At which biaxial strain in the (001) plane does the band gap of PbClF (P4/nmm) come to 3.901 eV within 0.006 eV? This was determined from a series of r2SCAN calculations performed with VASP 6.6.1. All calculations used structures that had been relaxed beforehand with PBEsol. Runs are available at -2.25, -1.5, -0.75 and 0 % and at no other settings.

The initial setting of 0 % results in 3.936 eV. Since the first run was made at an extreme setting and the value obtained was too high, the remaining settings all lie on one side. Of these, -1.5 % is the next, and it gives 3.859 eV. A straight line through the last two runs reaches the target at about -0.68 %. The nearest available setting is -0.75 %, which gives 3.898 eV. This lies within the tolerance, and the search ends here.